Among 13 crystals of space group C2/m, the search is for one with a density of 6.6 g/cm³ within 0.1 g/cm³, using LDA calculations in CP2K 2026.2, one candidate at a time. The table below lists the mean atomic mass, already known, for each candidate.

```
candidate  mean atomic mass (u)
MoSeS                      69.0
As2Te2Se                   96.8
Al6FeMo                    39.2
Bi4Te3S3                  131.5
Se                         79.0
NaNiO2                     28.4
Bi2Te2Se                  150.4
Ge7TeSe6                   79.3
LaCO                       55.6
Y2ScCu3O6                  42.5
Bi4Se5S                   126.3
MnSbTe3                   111.9
ZrSnSe4                    87.6
```

For crystals of space group C2/m, earlier results point to a link: a higher mean atomic mass usually comes with a higher density. The search uses this as a guide. The first candidate is LaCO, with a density of 5.6 g/cm³. This is too low, so a crystal with a higher mean atomic mass is next: ZrSnSe4, with 87.6 u. It gives 5.9 g/cm³. The value lies below the target, so the search turns to a higher mean atomic mass and takes MnSbTe3, at 111.9 u. This gives 6.6 g/cm³. With this result, the crystal sought has been found.